Which biaxial strain in the (001) plane brings the volume per atom of Mn2Ir2SiSn (Pmn2_1) to a set value

For Mn2Ir2SiSn (Pmn2_1), the volume per atom is to be brought to 15.31 Å³, within 0.03 Å³, by choosing the biaxial strain in the (001) plane. Calculations with PET-OMat-S in UPET at different settings settle the question. Calculations are available only at -2, -1, 0, +1 and +2 %, so the answer has to be chosen from among these settings.

We begin at +1 % and obtain 15.62 Å³. As the value we have is too high, we use the fact that stretching a crystal usually gives it more volume to decide where to go next. This points to -1 %, for which the calculation gives 15.33 Å³. Since this lies within the tolerance of the target value, we stop here, having made two runs in total.